Matching a target elastic constant C13 within crystals of space group P3m1 that contain sulfur

Target: an elastic constant C13 of 38.5 GPa, within 1.0 GPa. Candidates: 10 crystals of space group P3m1 that contain sulfur. I calculate them one by one with Stillinger-Weber, in LAMMPS 22 Jul 2025. Each candidate's volume per atom, taken from earlier calculations, is shown below.

```json
[
  {"candidate": "Zn3TeS2", "volume per atom (Å³)": 22.9},
  {"candidate": "Hg2SeS", "volume per atom (Å³)": 26.6},
  {"candidate": "Hg6TeSe3S2", "volume per atom (Å³)": 27.9},
  {"candidate": "Zn2Hg2TeSe2S", "volume per atom (Å³)": 25.8},
  {"candidate": "Cd3SeS2", "volume per atom (Å³)": 25.8},
  {"candidate": "Zn2Cd4Se5S", "volume per atom (Å³)": 25.4},
  {"candidate": "Hg6Se5S", "volume per atom (Å³)": 27.6},
  {"candidate": "Zn5CdTe5S", "volume per atom (Å³)": 27.6},
  {"candidate": "Zn2CdHgSe2S2", "volume per atom (Å³)": 23.9},
  {"candidate": "Zn6Te2SeS3", "volume per atom (Å³)": 23.3}
]
```

For crystals of space group P3m1 that contain sulfur, I know from earlier results that the elastic constant C13 is mostly lower when the volume per atom is larger. I pick candidates accordingly. Starting with Hg2SeS: 42.1 GPa. Too high. Moving to a larger volume per atom, the next choice is Zn5CdTe5S (27.6 Å³), which yields 39.6 GPa. That is above the target. Next is Hg6TeSe3S2, with a larger volume per atom of 27.9 Å³. Result: 39.4 GPa. This crystal meets the target. Done after three runs.